One at a time, candidates from 8 elemental crystals are calculated with WC in SIESTA 5.4.2 until one shows an elastic constant C11 of 43.51 GPa, within 8.00 GPa.

The table below lists the mean nearest-neighbour distance of each candidate, taken from calculations made earlier.

```
candidate	mean nearest-neighbour distance (Å)
Si (P6_3/mmc)	2.361
Sn (Pm-3m)	3.051
As (Pm-3m)	2.730
Fe (bcc)	2.428
Ag (bcc)	2.806
In (bcc)	3.246
Ge (Pm-3m)	2.696
W (bcc)	2.739
```

Since earlier results for elemental crystals mostly pair a larger mean nearest-neighbour distance with a lower elastic constant C11, the candidates are chosen accordingly.

The first candidate is Ag, whose elastic constant C11 comes out as 115.55 GPa. The value exceeds the target, so the search moves to a larger mean nearest-neighbour distance, taking Sn (3.051 Å). Its result is 126.97 GPa. The result for Sn moved away from the target, against the rule of thumb, so the mean nearest-neighbour distance is not all that counts. The search goes on. To bring the value down, a crystal with a larger mean nearest-neighbour distance is needed. In, with 3.246 Å, gives 41.88 GPa. The value matches 43.51 GPa within the tolerance, so this is the crystal sought.